We look among 8 films with (11-20) faces for one with an ionisation energy of 5.6 eV, within 0.1 eV. The ionisation energy is calculated for one candidate at a time, with HSE06@PBE in GPAW 26.7.0. We used structures relaxed with PBEsol.

Earlier calculations give the band gap of each candidate:

| candidate | crystal structure | film | band gap (eV) |
|---|---|---|---|
| ZnCdSe2(11-20) | P3m1 | 6.2 Å | 2.84 |
| MgZn2CdS4(11-20) | P3m1 | 7.8 Å | 3.52 |
| MgZnS2(11-20) | R3m | 3.9 Å | 4.27 |
| Ga2AsP(11-20) | P3m1 | 5.9 Å | 1.52 |
| Si2Ge(11-20) | P-3m1 | 7.8 Å, H-capped | 1.83 |
| Al2GaAs3(11-20) | P3m1 | 10.0 Å | 1.36 |
| Cs2HF(11-20) | R-3m | 8.6 Å | 3.12 |
| Mg2SeS(11-20) | R-3m | 5.6 Å | 1.35 |

The choice follows a trend from earlier results for films with (11-20) faces: where the band gap is larger, the ionisation energy is mostly higher.

1. The first candidate is Ga2AsP(11-20). Its ionisation energy comes out at 5.8 eV.
2. Too high, so a crystal with a smaller band gap is tried: Mg2SeS(11-20), at 1.35 eV, which gives 5.2 eV.
3. Below the target, the search moves to a larger band gap and takes Al2GaAs3(11-20) (1.36 eV). This gives 5.6 eV.

This crystal is the one sought, and the search stops.